## Which of the films that contain sulfur has the electron affinity we are after?

Using PBE in VASP 6.6.1, we look for a crystal with an electron affinity of 2.4 eV, within 0.1 eV, among 11 films that contain sulfur. The candidates are calculated one by one. From earlier calculations we already know the band gap of every candidate. Here they are:

| candidate | crystal structure | film | band gap (eV) |
|---|---|---|---|
| CaBe2CS(11-20) | P3m1 | 6.9 Å | 1.952 |
| Hf2S3O(001) | P2_1 | 13.1 Å | 1.486 |
| Pb2SeS(100) | Pmmn | 4.3 Å | 1.664 |
| Na2SO4(001) | Fddd | 6.2 Å | 4.576 |
| Zn3CdSe2S2(11-20) | P3m1 | 6.0 Å | 2.068 |
| PtS(101) | P4_2/mmc | 12.2 Å | 0.456 |
| Zn4CdTe2S3(11-20) | R3m | 8.3 Å | 1.693 |
| SnPb4S5(11-20) | R-3m | 8.4 Å | 1.199 |
| AgPS3(110) | C2/m | 17.0 Å | 1.448 |
| Sr2SO(11-20) | R-3m | 5.9 Å | 1.470 |
| MgMnS2(010) | Cm | 3.6 Å | 0.447 |

Among films that contain sulfur, earlier results show the electron affinity mostly falling as the band gap rises: a larger band gap usually means a smaller electron affinity. This guides the search.

Our first run is for Zn3CdSe2S2(11-20), which gives 3.9 eV. Since we are above the target, we move to a larger band gap and try Na2SO4(001), with a band gap of 4.576 eV. This gives 2.4 eV. That meets the target of 2.4 eV within the tolerance, so this is the crystal we wanted.